The goal is an effective hole mass of 0.425 mₑ, to within 0.020 mₑ, among 11 crystals that contain zinc. Candidates are calculated one after another with PBEsol in VASP 6.6.1. For every candidate, the minimum direct gap is already available from previous calculations and is listed below.

\begin{tabular}{lr}
\hline
candidate & minimum direct gap (eV) \\
\hline
Zn5Se4S (R3m) & 1.267 \\
Mg5ZnSeS5 (P2) & 2.871 \\
Zn2CdHgTe4 (I-4) & 0.488 \\
ZnS (wurtzite) & 2.154 \\
MgZnSe2 (P6\_3mc) & 1.560 \\
Mg2Zn2SeS3 (R3m) & 1.748 \\
CaZn2AsP (P3m1) & 0.657 \\
Mg5ZnSe6 (P4/mmm) & 0.920 \\
MgZn3Se2S2 (P3m1) & 1.476 \\
TiZnCdSe4 (I-4) & 1.296 \\
MgZnGa2In2O8 (Pm) & 1.622 \\
\hline
\end{tabular}

Earlier results for crystals that contain zinc show that those with a larger minimum direct gap mostly have a larger effective hole mass. This guides the choice of candidates.

We start with MgZnSe2 and obtain 0.328 mₑ. Below the target. Next is Mg2Zn2SeS3, whose minimum direct gap is larger at 1.748 eV, with a result of 0.404 mₑ. The value falls short of the target, so the next candidate has a larger minimum direct gap. ZnS, at 2.154 eV, gives 0.427 mₑ. This crystal is the one sought, and the search ends here.